Which of 15 niobium-doped crystals that contain carbon has a change in volume per atom of -1.0 %, within 0.1 %? We calculate the change in volume per atom one candidate at a time with PET-MAD-S 1.6 in UPET.

From earlier calculations, the distance to the site's neighbours is already known for every candidate:

```
candidate   crystal structure                      defect  mean distance to neighbours (Å)
ZrWCO                     R3m  Nb-doped, cell of 28 atoms                            2.285
WMo3C4                   Imm2  Nb-doped, cell of 32 atoms                            2.248
ZrTa2WC4                 Cmmm  Nb-doped, cell of 32 atoms                            2.237
Hf3TiAl2C2               P3m1  Nb-doped, cell of 32 atoms                            2.202
TiSiC2                 P6_3mc  Nb-doped, cell of 32 atoms                            2.033
Hf2Ti3CN4                R-3m  Nb-doped, cell of 40 atoms                            2.205
Ti6Ga2C                P4/mmm  Nb-doped, cell of 36 atoms                            2.859
Hf3TiC4                  C2/m  Nb-doped, cell of 32 atoms                            2.264
ZrHf2C2                  R-3m  Nb-doped, cell of 35 atoms                            2.335
TiTa3C3                   R3m  Nb-doped, cell of 28 atoms                            2.253
Ta2W2CN3                 Cmm2  Nb-doped, cell of 32 atoms                            2.234
Zr3TaC4                 Pm-3m  Nb-doped, cell of 32 atoms                            2.273
VC                  rock salt  Nb-doped, cell of 32 atoms                            2.140
ZrTaC2                   R-3m  Nb-doped, cell of 28 atoms                            2.271
WSi4C5                    R3m  Nb-doped, cell of 40 atoms                            2.115
```

For niobium-doped crystals that contain carbon, earlier calculations suggest that the distance to the site's neighbours and the change in volume per atom tend to move in opposite directions: a larger distance to the site's neighbours mostly means a smaller change in volume per atom. That guides which candidate to try. First up is Nb-doped Hf2Ti3CN4, with a change in volume per atom of 0.5 %. The result is too high, so the next distance to the site's neighbours should be larger. Nb-doped ZrWCO has 2.285 Å. It gives -1.4 %. Following a straight line through the two latest results, we aim for a distance to the site's neighbours of about 2.268 Å. That points to Nb-doped ZrTaC2 (2.271 Å), which gives 0.0 %. The value lies above the target, and Nb-doped Zr3TaC4, whose distance to the site's neighbours of 2.273 Å is larger, is tried next. The result is -1.1 %. That fits the target of -1.0 %, so this crystal is the answer.